For Ge2SnTe3 (Cm), we seek the biaxial strain in the (100) plane giving a mean nearest-neighbour distance of 2.866 Å, with a tolerance of 0.002 Å, from PBE calculations carried out in VASP 6.6.1. Calculations are available only at -3, -2, -1 and 0 %.

Starting at 0 %, we obtain 2.896 Å. It is known that stretching a crystal usually moves its atoms apart. As the result was too high, the search moved to −2 % and obtained 2.877 Å. The linear estimate from the last two runs places the target near −3.2 %. We run at −3 %, the closest available setting, and obtain 2.865 Å. This value falls within the tolerance, and no further runs are needed.